**Finding the biaxial strain in the (001) plane that gives MgZnCd2Te4 (Cm) a set mean nearest-neighbour distance**

Which biaxial strain in the (001) plane gives MgZnCd2Te4 (Cm) a mean nearest-neighbour distance of 2.710 Å, within 0.002 Å? Runs with PET-OMAD-S in UPET settle it. The available settings are -2, -1, 0, +1 and +2 %, and no others.

Starting point: 0 %, giving 2.719 Å. The value so far is too high. Since stretching a crystal usually moves its atoms apart, the next setting is -2 %, which gives 2.702 Å. The linear estimate from the last two runs is about -1.1 %, so the next run is at -1 %, the closest available setting: 2.710 Å. The result is close enough to 2.710 Å, and the search ends here.